Calculations with PBE in VASP determine the strain along [010] under uniaxial stress at which the volume per atom of Nb4AsP3 (C2) comes to 16.486 Å³, within 0.020 Å³. The accessible settings are limited to -2.4, -1.2, 0, +1.2 and +2.4 %.

First run: 0 %, with 16.393 Å³. The value so far is too low. Since stretching a crystal usually gives it more volume, the next setting is +2.4 %, which gives 16.580 Å³. The last two runs, joined by a straight line, reach the target at about +1.2 %. The run at +1.2 %, the nearest setting, yields 16.488 Å³. The target 16.486 Å³ is met within the tolerance, which ends the search after three runs.